The question considered here is which of 8 crystals that contain oxygen has an elastic constant C33 of 68.05 GPa, within 8.00 GPa. The elastic constant C33 is calculated for one candidate at a time with MACE-MPA-0 in MACE. Listed below is the formation energy of each candidate, as found in earlier calculations.

```
candidate             formation energy (eV/atom)
CaSnSO2 (P4/mmm)                           -1.63
InAg3O2 (R-3m)                             -0.29
ZrNbPb2O6 (P4/m)                           -2.31
AlInCu2O5 (P6_3/mmc)                       -1.55
Mg2Zn2HgO5 (R3m)                           -1.77
ScNbSi2O8 (I-4m2)                          -2.99
Ba2SrNb3O9 (P-3m1)                         -2.91
CaIn2Si2O8 (P-3c1)                         -2.52
```

Among crystals that contain oxygen, a higher formation energy has generally gone together with a lower elastic constant C33 in earlier results, and the search makes use of this.

The search begins with Mg2Zn2HgO5. Its elastic constant C33 is calculated to be 199.63 GPa.

This is too high, so a crystal with a higher formation energy is taken next: InAg3O2, whose formation energy is -0.29 eV/atom. It gives 65.25 GPa.

This crystal is the one sought, and the search concludes after two runs.